## Selecting from chlorine-doped crystals that contain sulfur by substitution energy

Among 12 chlorine-doped crystals that contain sulfur, the search looks for a substitution energy of -0.9 eV, within 0.1 eV. Each candidate receives its own calculation with PET-OMat-S+D3(BJ) in UPET 0.3.1.

For each candidate, the change in volume per atom is already known from earlier calculations:

```
candidate,crystal structure,defect,change in volume (%)
ZrHfSe2S2,P-3m1,"Cl-doped, cell of 24 atoms",-0.22
Li3PSeS3,Cm,"Cl-doped, cell of 64 atoms",0.18
HfSnSeS3,P3m1,"Cl-doped, cell of 24 atoms",-0.53
ZrSeS,P3m1,"Cl-doped, cell of 27 atoms",-0.88
Hf4SeS7,P3m1,"Cl-doped, cell of 36 atoms",-0.19
MoS2,P6_3/mmc,"Cl-doped, +1.5% biaxial strain in the (0001) plane, cell of 24 atoms",0.21
WMo3Se5S3,P3m1,"Cl-doped, cell of 36 atoms",0.55
WMoSe2S2,P3m1,"Cl-doped, −1.5% biaxial strain in the (0001) plane, cell of 24 atoms",0.38
ZnCdSeS,Pmm2,"Cl-doped, cell of 32 atoms",1.40
Sn2Se3S,P2/m,"Cl-doped, cell of 24 atoms",-0.58
HgS,P3_221,"Cl-doped, cell of 24 atoms",0.56
Zn2SeS,P6_3mc,"Cl-doped, cell of 32 atoms",1.27
```

Among chlorine-doped crystals that contain sulfur, a larger change in volume per atom mostly goes with a higher substitution energy, according to earlier results. The search uses this to choose candidates. Cl-doped WMo3Se5S3 comes first and gives 0.6 eV. Since the value lies above the target, the search picks Cl-doped ZrSeS, whose change in volume per atom of -0.88 % is smaller. It gives -1.2 eV. A straight line through the last two results reaches the target at a change in volume per atom near -0.64 %. Nearest among those left is Cl-doped Sn2Se3S (-0.58 %), with a result of -0.8 eV. The crystal therefore fits the target, which ends the search.